### HfN (rock salt): adjusting the thickness of a film with (001) faces to match a given mean nearest-neighbour distance

Here is a search problem. For HfN (rock salt), at which thickness of a film with (001) faces does the mean nearest-neighbour distance come to 2.2232 Å within 0.0007 Å? The runs use PBE in VASP 6.6.1. Only the settings 6.8, 11.3, 15.9 and 20.4 Å are open to us, so we work with these.

Run one is at 6.8 Å and yields 2.2040 Å. We began at one end of the range and got a value below the target. The search can only continue in one direction now. Trying 15.9 Å gives 2.2244 Å. Since the target falls between the runs at 6.8 Å and 15.9 Å, the next setting is 11.3 Å, in between. The result is 2.2227 Å. That is within the tolerance of the target, so no further runs are needed.